**A search among crystals of space group P4/mbm for a given volume per atom**

The goal is a volume per atom of 17.2 Å³, within 0.7 Å³, among 10 crystals of space group P4/mbm. The candidates are calculated one by one with PBE in VASP.

Below, each candidate is shown with its mean atomic mass, known beforehand.

| candidate | mean atomic mass (u) |
|---|---|
| KTaS3 | 63.25 |
| Al2B2As | 30.10 |
| BiP2 | 90.31 |
| In | 114.82 |
| HfBr2F2 | 75.26 |
| Zr2Cl | 72.63 |
| B3F2 | 14.09 |
| HfSiO4 | 45.10 |
| Ti2SiSe2 | 56.35 |
| Li2ZnO2 | 22.25 |

The choice is guided by a pattern seen in earlier results for crystals of space group P4/mbm: a higher mean atomic mass mostly comes with a larger volume per atom.

For HfSiO4, the first candidate, the calculation yields 9.9 Å³.

Below target. The next choice is Zr2Cl, with a higher mean atomic mass of 72.63 u. Its result is 26.3 Å³.

Fitting a straight line through the two most recent results gives a mean atomic mass of about 57.35 u, and the nearest remaining candidate, Ti2SiSe2 at 56.35 u, yields 17.2 Å³.

That matches the target of 17.2 Å³ closely enough, and this crystal is the one the search was after.